**Which of the films that contain indium has the surface energy we want?**

There are 11 films that contain indium to choose from, and the target is a surface energy of 1.638 J/m², within 0.050 J/m². Each candidate gets its own PET-OMAD-S calculation in UPET. Earlier calculations already give the mean nearest-neighbour distance of each candidate, as the table shows.

| candidate | crystal structure | film | mean nearest-neighbour distance (Å) |
|---|---|---|---|
| Al3GaIn2As3P3(010) | Cm | 12.1 Å | 2.4028 |
| In4As3N(11-20) | R3m | 8.1 Å | 2.4347 |
| InAlN2(11-20) | R3m | 5.0 Å | 1.8962 |
| GaInAsP(11-20) | P3m1 | 4.1 Å | 2.3830 |
| Ga3In2As5(11-20) | R3m | 4.1 Å | 2.4531 |
| Sc4InN5(100) | I4/m | 14.4 Å | 2.1453 |
| Al3InBi3As(010) | Cm | 8.9 Å | 2.6287 |
| In5P3N2(100) | Imm2 | 3.9 Å | 2.2411 |
| GaInP2(100) | Pmn2_1 | 6.0 Å | 2.3767 |
| InN(11-20) | wurtzite | 5.4 Å | 2.0893 |
| Al2GaInSb2P2(010) | Cm | 6.2 Å | 2.4532 |

Previous results offer a hint for films that contain indium: where the mean nearest-neighbour distance is larger, the surface energy is mostly lower. A calculation for Ga3In2As5(11-20) opens the search and yields 0.486 J/m². To bring the value up, a crystal with a smaller mean nearest-neighbour distance is chosen: InAlN2(11-20), at 1.8962 Å. It gives 1.660 J/m². This is the crystal the search was looking for, found after two runs.